## Search among crystals of space group C2/m for a crystal with the wanted band gap

Which of these 10 crystals of space group C2/m comes to a band gap of 1.910 eV within 0.100 eV? Candidates are taken one at a time, with WC calculations in GPAW. These runs used structures relaxed previously with PBEsol.

The mean atomic mass is available for all the candidates, as follows.

| candidate | mean atomic mass (u) |
|---|---|
| YAl2InN4 | 39 |
| ScInO3 | 42 |
| AlGaO3 | 29 |
| GaInSe3 | 84 |
| GaInS3 | 56 |
| Sr2RuSnO6 | 49 |
| FeNiMo4B4 | 54 |
| K2BrCl | 48 |
| SnSe4C | 74 |
| GaInO3 | 47 |

For crystals of space group C2/m, earlier data show a smaller band gap mostly accompanying a higher mean atomic mass. That trend informs which candidate comes next. The first candidate is FeNiMo4B4, and its band gap comes out as 0.000 eV. Since that is too low, YAl2InN4 is run next for its lower mean atomic mass (39 u). It gives 1.912 eV. This crystal meets the target of 1.910 eV, so no further candidates need checking.